Data for crystals of space group C2/c: locating a given minimum direct gap

The aim is to find which of 14 crystals of space group C2/c has a minimum direct gap of 5.240 eV, to within 0.200 eV. The minimum direct gap is calculated with HSE06 in VASP 6.6.1, one candidate at a time. Each structure had first been relaxed with PBE. For every candidate, the mean atomic mass is known in advance:

```
candidate  mean atomic mass (u)
Si2Ge                        43
Hg2As3I                     125
RbFeTe2                      99
HfSi2O6                      37
CsFeTe2                     111
TiSi2O6                      22
CuSbS2                       62
SnO2                         50
NbAg3O4                      60
Nb2O5                        38
V2O5                         26
Li2CO3                       12
K2CO3                        23
Ta2O5                        63
```

Earlier results for crystals of space group C2/c show that those with a higher mean atomic mass mostly have a smaller minimum direct gap. This trend, which holds for crystals of space group C2/c, guides the choice of candidates.

The first candidate is Si2Ge, with a minimum direct gap of 1.111 eV. The result is below the target, which points to a crystal with a lower mean atomic mass. Li2CO3, whose mean atomic mass is 12 u, gives 7.274 eV. On a straight line through the two latest results, the target corresponds to a mean atomic mass of about 22 u. Among the remaining candidates TiSi2O6 is nearest, with 22 u. Its value is 5.131 eV. The search therefore ends here, after three runs, with this crystal as the answer.